We looked among 13 crystals of space group P3m1 that contain sulfur for one whose lattice parameter a came to 4.3617 Å, within 0.0200 Å, calculating one candidate after another with RPBE in SIESTA 5.4.2.

Each candidate's mean atomic mass was already available and is listed below.

| candidate | mean atomic mass (u) |
|---|---|
| MgCdS2 | 50.2 |
| Cd3SnSe2S2 | 84.8 |
| MgCdSeS | 61.9 |
| MgCd3Se2S2 | 72.9 |
| CdHgSeS | 106.0 |
| BeCd3Se2S2 | 71.0 |
| HgSiCS | 68.2 |
| ZnCd3Sn2Se5S | 88.9 |
| ZnBe2Cd3Se5S | 70.6 |
| BeCdSeS | 58.1 |
| ZnCd3Hg2Se5S | 102.6 |
| Zn3Be3Se5S | 54.2 |
| ZnCd2Te2S | 96.2 |

Among crystals of space group P3m1 that contain sulfur, a higher mean atomic mass had mostly gone together with a larger lattice parameter a in earlier results. The search made use of this.

First came ZnCd3Hg2Se5S, and its lattice parameter a turned out to be 4.3917 Å. That was too high, so the next candidate had a lower mean atomic mass: ZnCd2Te2S, with 96.2 u. It gave 4.4776 Å. The value for ZnCd2Te2S ended up further from the target, so the mean atomic mass evidently did not settle everything. The search proceeded. With the result too high, the next pick was ZnCd3Sn2Se5S, whose mean atomic mass was lower at 88.9 u. It gave 4.3624 Å. This was the crystal in question, since its value lay within the tolerance of the target.